# Target minimum direct gap for SnSeS (P3m1): search over number of layers

The question for SnSeS (P3m1) is which number of layers gives a minimum direct gap of 1.390 eV within 0.030 eV. Runs with PBE+D3 in VASP 6.6.1 settle it. Runs are possible only at 1, 2, 3 and 4 layers, so the answer is limited to these settings.

At 3 layers, the first result is 0.973 eV.

The first value is too low, and one point gives no direction. The run at 2 layers returns 1.167 eV.

Since the last step fell short, we go on to 1 layer, which returns 1.372 eV.

The result is close enough to 1.390 eV, and no further runs are needed.